# Selection of a crystal with a target Young's modulus from crystals of space group P3m1

The target is a Young's modulus of 230 GPa, within 10 GPa, among 14 crystals of space group P3m1. The Young's modulus is obtained for one candidate at a time from PET-OMat-S calculations in UPET 0.3.1. The table below gives, for each candidate, the volume per atom from earlier calculations.

\begin{tabular}{lr}
\hline
candidate & volume per atom (Å³) \\
\hline
ScAlAs2 & 26.189 \\
Hf2NbMoN4 & 11.379 \\
Ti2MoCN2 & 9.954 \\
Cu6TeS5 & 18.711 \\
ScInPN & 19.802 \\
Mg3Cu3SeS5 & 20.927 \\
MnFePd9Pt & 15.047 \\
MgHgO2 & 15.032 \\
Ca2PH & 24.686 \\
TiTaNb2C2 & 13.943 \\
TiCrN & 10.944 \\
Ga3BiSbP & 28.051 \\
NiPtGe & 14.550 \\
ZnCoO2 & 12.361 \\
\hline
\end{tabular}

For crystals of space group P3m1, earlier results indicate that the Young's modulus is mostly lower where the volume per atom is larger. The choice of the next candidate follows this. The first crystal calculated is ScInPN, with the result 79 GPa. With the value too low, ZnCoO2 is chosen next for its smaller volume per atom of 12.361 Å³. Its result is 97 GPa. The result lies below the target. Moving to a smaller volume per atom, the next candidate is Ti2MoCN2, at 9.954 Å³, and it gives 337 GPa. A straight line through the last two results puts the target at a volume per atom of about 11.027 Å³. TiCrN comes nearest among those left, at 10.944 Å³. It gives 229 GPa. For TiCrN, the value of 229 GPa falls within the tolerance, which concludes the search after four runs.